Tuning the uniaxial stress of CdSe (zinc blende) by strain along [110] under uniaxial stress

Question: at which strain along [110] under uniaxial stress does the uniaxial stress of CdSe (zinc blende) reach −1.017 GPa, within 0.100 GPa? Calculations with LDA in CP2K are used to answer it. Only the following settings can be checked: -3, -1.5, +1.5 and +3 %.

Starting at −1.5 % yields −0.713 GPa. Current result: too high. It is known that more stretching needs more tensile stress. That points to −3 %, which gives −1.449 GPa. For the neighbouring settings −3 % and −1.5 %, the results sit on either side of −1.017 GPa, but neither lies within tolerance. The search closes here without a match. Nearest is −1.5 % at −0.713 GPa, and linear interpolation suggests about −2.1 %.